### Transverse speed of sound of CdHg3Te4 (P-43m) as a function of share of Hg replaced by Zn

This search determines the share of Hg replaced by Zn that brings the transverse speed of sound of CdHg3Te4 (P-43m) to 1.517 km/s (tolerance 0.030 km/s). Each run is a Stillinger-Weber calculation in LAMMPS. Runs are available only at 0, 33.3, 66.7 and 100 %.

The search starts at 100 %, where the value is 1.944 km/s. The starting run, at the edge of the range, returned a value above the target. This leaves settings on a single side. The run with 33.3 % follows and yields 1.574 km/s. Moving on in the same direction to 0 % gives 1.445 km/s. No setting meets the target. The neighbours 0 % and 33.3 % bracket 1.517 km/s without either falling within the tolerance. 33.3 % comes closest, at 1.574 km/s, and linear interpolation places the target near 19 %.